Aim: find which of 12 crystals that contain oxygen has a band gap of 0.5 eV, within 0.1 eV. The band gap is calculated with PBE in CP2K, one candidate at a time.

Known values of formation energy from earlier calculations are given in the table for each candidate.

```
candidate         formation energy (eV/atom)
ZrWO4 (Pc)                           -2.4795
ScNbO4 (P2/c)                        -3.0645
CaTiCuO4 (I4mm)                      -2.0655
LaScSi2O7 (C2)                       -3.1070
MoTe2O9 (P-3m1)                      -0.8160
CaMgSO (Pmmm)                        -1.8101
BiVO4 (Cmmm)                         -1.5099
BaO (P4/nmm)                         -2.3689
InCuO (Cmme)                         -0.4525
Ca2ZrTiO6 (I4/m)                     -3.1674
HfMoPbO6 (F-43m)                     -2.2419
SnSiO4 (I4_1md)                      -1.8573
```

For crystals that contain oxygen, earlier results link formation energy and band gap. A higher formation energy mostly comes with a smaller band gap. The choice below follows this. First candidate: SnSiO4. Its band gap comes out at 1.8 eV. This is too high. The next choice is MoTe2O9, whose formation energy is higher, at -0.8160 eV/atom. It gives 0.0 eV. This is too low. The next choice is BiVO4, whose formation energy is lower, at -1.5099 eV/atom. It gives 0.0 eV. Below the target. Next candidate: CaMgSO, with a lower formation energy of -1.8101 eV/atom. Result: 0.5 eV. It matches 0.5 eV within the tolerance. The search ends with this crystal.